This search looks for the biaxial strain in the (001) plane that gives BeTe (zinc blende) a mean nearest-neighbour distance of 2.3973 Å, allowing 0.0010 Å. All runs are done in tblite 0.8.0 with GFN1-xTB. Only the settings -1.6, -0.8, 0, +0.8 and +1.6 % are accessible to the calculations.

The search starts at 0 %, which gives 2.4051 Å. −1.6 % is chosen next because the value so far is too high and stretching a crystal usually moves its atoms apart. It gives 2.3907 Å. By a linear estimate through the last two points, the target lies at about −0.87 %. The next run uses −0.8 % and yields 2.3978 Å. The result matches 2.3973 Å within the tolerance. The search ends here.